At which share of S replaced by Se does the density of InS (R-3m) come to 4.87 g/cm³, within 0.08 g/cm³? I tried to answer this with r2SCAN+D3(BJ) calculations in VASP 6.6.1. I could only run the calculations at 0, 12.5, 62.5, 87.5 and 100 %, so the answer has to come from those settings.

I began with 62.5 %, which gives 5.12 g/cm³.

That is too high, and one run does not tell me which way to go, so I tried 87.5 % next. It gives 5.32 g/cm³.

A straight line through the last two runs reaches the target at about 31 %. The nearest setting available is 12.5 %, and it gives 4.71 g/cm³.

No available setting meets the target of 4.87 g/cm³ within the tolerance. It sits between the results for 12.5 % and 62.5 %, which are neighbours, and the nearer one is 12.5 % at 4.71 g/cm³. Interpolating linearly between the two puts the target at about 32 %.